ZnO (rock salt): solving for the share of Zn replaced by Mg that yields a given density

We want to find the share of Zn replaced by Mg at which ZnO (rock salt) has a density of 3.439 g/cm³, give or take 0.200 g/cm³. The runs use PBEsol in SIESTA. Calculations are possible at 0, 25, 50, 75 and 100 %, and at no other settings.

Our first setting is 0 %, which gives 6.953 g/cm³. With the first run at the end of the range already too high, every remaining candidate lies on one side. The workflow picks 50 % and obtains 5.261 g/cm³.

Still short of the target after a step in the right direction. At 100 %, further along, the value is 3.526 g/cm³. The result of 3.526 g/cm³ at 100 % is within tolerance, and the search ends here after three runs.